## Search among crystals that contain sulfur for a target longitudinal speed of sound

Which of 15 crystals that contain sulfur has a longitudinal speed of sound of 3.91 km/s, within 0.20 km/s? The longitudinal speed of sound is calculated with PBE in VASP, one candidate at a time.

For all candidates the mean atomic mass is known in advance, as listed here.

| candidate | structure | mean atomic mass (u) |
|---|---|---|
| Zn3HgSeS3 | P3m1 | 71.5 |
| CdPb3S4 | R-3m | 107.8 |
| BaTiSO2 | Pm | 49.9 |
| MgZn2HgS4 | P3m1 | 60.5 |
| K4SeS | P4/mmm | 44.6 |
| BeHgS2 | R3m | 68.4 |
| BaS2 | C2/c | 67.2 |
| CdHgTeS | Pmm2 | 118.2 |
| CaZn6CdS8 | P-42m | 50.1 |
| ZnHg2Te2S | P3m1 | 125.6 |
| Hg4TeSeS2 | P3m1 | 134.1 |
| Li2S | antifluorite | 15.3 |
| NaCu3SO | R3m | 43.6 |
| Mg3SO2 | P-3m1 | 22.8 |
| BeCd2Se2S | Imm2 | 70.6 |

Within crystals that contain sulfur, earlier data show that crystals with a higher mean atomic mass mostly have a lower longitudinal speed of sound. This is used to direct the search.

The calculation for BaTiSO2, the first candidate, gives a longitudinal speed of sound of 4.58 km/s. As the value is above the target, BaS2 is tried next, having a higher mean atomic mass (67.2 u). It yields 3.78 km/s. The crystal therefore meets the requirement, and the search stops after two runs.